### Search for a chosen electron affinity among films with (100) faces

The search looks among 14 films with (100) faces for one with an electron affinity of 4.4 eV, within 0.1 eV. Each candidate is calculated in turn with LDA in VASP. The crystal structures had been relaxed with PBE before these calculations.

The following table shows the band gap for each candidate, taken from earlier calculations.

```json
[
  {"candidate": "TiWO5(100)", "crystal structure": "Pmn2_1", "film": "9.5 Å", "band gap (eV)": 1.03},
  {"candidate": "AlGaO3(100)", "crystal structure": "C2/m", "film": "6.0 Å", "band gap (eV)": 2.97},
  {"candidate": "NaAuO2(100)", "crystal structure": "C2/m", "film": "8.9 Å", "band gap (eV)": 0.77},
  {"candidate": "CsAlBr4(100)", "crystal structure": "Pnma", "film": "12.6 Å", "band gap (eV)": 4.10},
  {"candidate": "BiSb2I2Br(100)", "crystal structure": "P2_1", "film": "8.7 Å", "band gap (eV)": 1.14},
  {"candidate": "Si2GeC(100)", "crystal structure": "Pmn2_1", "film": "6.9 Å", "band gap (eV)": 0.35},
  {"candidate": "Y2ScInN4(100)", "crystal structure": "I-4m2", "film": "9.6 Å", "band gap (eV)": 1.05},
  {"candidate": "ZrO2(100)", "crystal structure": "P4_2/nmc", "film": "9.1 Å", "band gap (eV)": 2.81},
  {"candidate": "Sn2SeS(100)", "crystal structure": "Pmn2_1", "film": "4.1 Å", "band gap (eV)": 0.79},
  {"candidate": "SnO2(100)", "crystal structure": "I-4", "film": "10.0 Å", "band gap (eV)": 1.73},
  {"candidate": "LiGeBO4(100)", "crystal structure": "I-4", "film": "6.8 Å", "band gap (eV)": 3.28},
  {"candidate": "ZrHfO4(100)", "crystal structure": "Cmmm", "film": "10.3 Å", "band gap (eV)": 2.46},
  {"candidate": "ZrSO(100)", "crystal structure": "P4/nmm", "film": "19.9 Å", "band gap (eV)": 1.00},
  {"candidate": "ScGaO3(100)", "crystal structure": "C2/m", "film": "12.7 Å", "band gap (eV)": 3.30}
]
```

Earlier results for films with (100) faces suggest a rule. A larger band gap mostly comes with a smaller electron affinity. Candidates were chosen with this in mind.

First, Y2ScInN4(100) is tried. It gives an electron affinity of 2.9 eV.

This is too low. A crystal with a smaller band gap is next. This is NaAuO2(100), with a band gap of 0.77 eV. It gives 5.1 eV.

A straight line through the last two results puts the target at a band gap of about 0.86 eV. Of the remaining candidates, Sn2SeS(100) comes nearest, with 0.79 eV. It gives 4.4 eV.

This is the crystal that was looked for. No further crystals were checked.